**The biaxial strain in the (0001) plane at which SiC (wurtzite) reaches the wanted volume per atom**

For SiC (wurtzite), we want a volume per atom of 10.54 Å³ (within 0.03 Å³) and ask which biaxial strain in the (0001) plane gives it. Calculations with PBEsol in Quantum ESPRESSO 7.5 were used to find out. The calculations could be done at 0, +1, +2 and +3 % only.

At 0 %, the result is 10.34 Å³. So far the value is too low. We know that stretching a crystal usually gives it more volume, so the next step was +1 %, which gave 10.52 Å³. This is close enough to 10.54 Å³, and we are done after two runs.